Target mean nearest-neighbour distance: a search across crystals that contain indium

Among 11 crystals that contain indium, I searched for one whose mean nearest-neighbour distance equals 2.158 Å to within 0.020 Å, using SevenNet-0+D3(BJ) calculations in SevenNet, one candidate at a time. The following table lists the mean atomic mass of each candidate, which was known before the search.

```
candidate             mean atomic mass (u)
InCdAsTe (R3m)                       107.4
Ga3InAs4 (P-43m)                      78.0
ZnIn2Se4 (Ama2)                       87.3
Sc3InO6 (Pc)                          34.6
AlIn3O6 (R3)                          46.7
Y2AlIn2N5 (R-3m)                      50.4
Y3ScAl4In4N12 (P3m1)                  43.6
GaIn3O6 (R3)                          51.0
Y2InCu3O6 (C2/m)                      48.3
InB5N6 (Amm2)                         21.1
Ga3InO6 (Pc)                          42.0
```

I picked the next candidate using a trend seen in earlier results for crystals that contain indium, where those with a higher mean atomic mass mostly also have a larger mean nearest-neighbour distance.

For the first candidate, AlIn3O6, the calculation gives 2.008 Å. Because this is too low, I picked GaIn3O6 next, with a higher mean atomic mass (51.0 u). The calculation yields 2.065 Å. Since the result falls short of the target, the next candidate has a higher mean atomic mass. I took Ga3InAs4 (78.0 u) and obtained 2.491 Å. I stopped the search at this point. The results and the search rule put the wanted mean atomic mass between 51.0 u and 78.0 u, but no untried candidate lies in this interval. Of the crystals I computed, GaIn3O6 came closest, at 2.065 Å.